Using VASP 6.6.1 with PBEsol, we search for the strain along [001] under uniaxial stress that brings the volume per atom of Si4Ge5Sn (I-4m2) to 22.74 Å³ within 0.01 Å³. Calculations are available only at -1, 0, +1 and +2 %.

At +1 %, the initial calculation yields 22.64 Å³.

The value obtained so far is too low. It is known that stretching a crystal usually gives it more volume, so the search moves to +2 % and obtains 22.74 Å³. This value falls inside the tolerance, which concludes the search.